We determine, through calculations with PET-OMAD-S in UPET, the biaxial strain in the (100) plane at which the density of TaVSi4 (P2) equals 7.18 g/cm³ within 0.02 g/cm³. Because the runs could be performed only at -1, 0, +1 and +2 %, the search for the wanted value is restricted to these settings.

Starting at 0 %, the calculation returns 7.08 g/cm³. The value so far was too low. Because stretching a crystal usually lowers its density, the next run used −1 %, which gave 7.19 g/cm³. That is close enough to the target of 7.18 g/cm³, and the search is complete after two runs.